### Tuning of the lattice parameter a of AlAs (zinc blende) by share of Al replaced by Ga

For AlAs (zinc blende), the share of Al replaced by Ga giving a lattice parameter a of 5.737 Å within 0.001 Å is located with PBE calculations in the unnamed plane-wave code. The settings available for runs are limited to 0, 25, 50 and 75 %.

At 0 %, a value of 5.728 Å is obtained.

A result below the target was obtained at the very first setting, which lay at one end of the range. Only one direction was therefore left open, and 50 % was run next, giving 5.737 Å. The target of 5.737 Å is thus met within the tolerance, and the search is concluded after two runs.